At which pressure does the volume per atom of Y2AlBN4 (Cm) reach 12.494 Å³, within 0.060 Å³? Calculations with PBE in VASP answer this. The choice of setting is limited to 0, 2.5, 5, 7.5 and 10 GPa.

First run: 0 GPa. Result: 13.398 Å³. The result is too high. Recall that pressure lowers the volume per atom. We therefore try 5 GPa and get 12.746 Å³. From the last two runs, a straight line puts the target at about 6.9 GPa. The nearest setting is 7.5 GPa. There we get 12.491 Å³. This meets the target 12.494 Å³. No further runs are needed.